The target is a band gap of 0.93 eV, within 0.07 eV, among 11 crystals of space group P2/m. Each candidate is calculated separately with r2SCAN+D3(BJ)-ATM in the unnamed code.

The candidates and their known mean atomic mass are as follows:

| candidate | mean atomic mass (u) |
|---|---|
| HfTaSe4 | 113 |
| ZrPtS4 | 69 |
| TaPBr8 | 85 |
| HfSnS4 | 71 |
| ZrPtSe2S2 | 85 |
| TaSnS4 | 71 |
| ZrHfSe4 | 98 |
| Ta5Nb | 166 |
| HfSi3O8 | 33 |
| TaSbBr8 | 94 |
| ZrSi3O8 | 25 |

For crystals of space group P2/m, earlier results link a higher mean atomic mass to lower values of band gap in most cases, which guides the choice of candidate.

1. The search starts with Ta5Nb: 0.00 eV.
2. That is too low, so a crystal with a lower mean atomic mass comes next: HfTaSe4, with 113 u. It gives 0.00 eV.
3. The value is too low, so ZrPtS4 is tried next for its lower mean atomic mass of 69 u. It gives 0.94 eV.

The search therefore ends here with the crystal sought.